To find out at which biaxial strain in the (001) plane the density of K3TaO8 (I-42m) equals 3.860 g/cm³ within 0.008 g/cm³, a series of PBEsol runs was made in VASP. Runs exist for -1.5, -0.75, 0, +0.75 and +1.5 % and for no other settings.

At -1.5 %, the first result is 4.011 g/cm³. So far the result is too high. We know that stretching a crystal usually lowers its density, so the search moves to -0.75 %. That run gives 3.975 g/cm³.

From the last two runs, a linear estimate gives roughly +1.65 %. The next run is at +1.5 %, the nearest available, and gives 3.859 g/cm³. That result is within the tolerance, which ends the search.